Calculations with LDA in VASP 6.6.1 are used to find the pressure at which the elastic constant C11 of InP (zinc blende) comes to 108.5 GPa, within 1.0 GPa. The available runs cover 0, 2, 4 and 6 GPa and nothing in between.

Starting from 4 GPa, the calculation gives 116.3 GPa. That is too high, and a single run does not show which way to go, so a second run follows at 0 GPa. It gives 100.1 GPa. Drawing a straight line through the last two points puts the target near 2.1 GPa. The closest setting we can use is 2 GPa, and it yields 108.3 GPa. This result falls inside the tolerance, and the search stops here.